Out of 14 crystals that contain rhodium, which one has a density of states near the Fermi level of 0.519 states/eV per atom, to within 0.040 states/eV per atom? I calculated the candidates one by one with PBEsol in FLEUR MaX-R8.1. Before these calculations, the structures had been relaxed with a different method, PBE. Here is the mean atomic mass of every candidate, which is already available.

| candidate | structure | mean atomic mass (u) |
|---|---|---|
| RhIrO4 | Cmmm | 59.9 |
| Al2CoRh | P4/mmm | 54.0 |
| Rh4Ru3 | C2/m | 102.1 |
| Co3Rh | P-6m2 | 69.9 |
| TiAlRh2 | P4/mmm | 70.2 |
| Y4MgScRh2 | R-3m | 78.8 |
| LaRh3B | Pm-3m | 91.7 |
| CeIn5Rh | P4/mmm | 116.7 |
| ScRh3B | Pm-3m | 72.9 |
| RhRu3 | Pmmn | 101.5 |
| NiCuRh | I4mm | 75.0 |
| Co2RhIr | R-3m | 103.2 |
| MnCoRh6 | P-6m2 | 91.4 |
| Al5Co2Rh3 | C2/m | 56.2 |

Earlier results for crystals that contain rhodium suggest that a higher mean atomic mass usually goes with a higher density of states near the Fermi level, and we use that to guide the choice.

The first candidate is LaRh3B, with a density of states near the Fermi level of 0.736 states/eV per atom. Since the result is too high, I moved to a crystal with a lower mean atomic mass, namely Y4MgScRh2 (78.8 u), which gives 0.908 states/eV per atom. The rule of thumb fails for Y4MgScRh2, whose result is further off. The mean atomic mass is only part of the picture, so the search continues. Since the result is too high, I moved to a crystal with a lower mean atomic mass, namely Al5Co2Rh3 (56.2 u), which gives 0.364 states/eV per atom. Drawing a straight line through the last two points, the target corresponds to a mean atomic mass near 62.6 u. The nearest remaining crystal is RhIrO4 (59.9 u), which gives 0.538 states/eV per atom. So this is the one, and the search ends after four runs.